### Dependence of the density of MgSnN2 (R3m) on the strain along [0001] under uniaxial stress and choice of a working point

The question here is which strain along [0001] under uniaxial stress gives MgSnN2 (R3m) a density of 4.68 g/cm³, to within 0.01 g/cm³. Calculations with PBE, run in SIESTA, are used to answer it. Calculations are available only at the following settings: 0, +1, +2 and +3 %.

The first run, at 0 %, gives 4.78 g/cm³. Because stretching a crystal usually lowers its density, a result that is too high tells us which side to search next. The protocol takes +1 % and obtains 4.75 g/cm³.

The last two runs, joined by a straight line, point to roughly +3.3 %. The closest setting that can be used is +3 %, and it yields 4.69 g/cm³. The result lies close enough to the target of 4.68 g/cm³, and the search stops after three runs.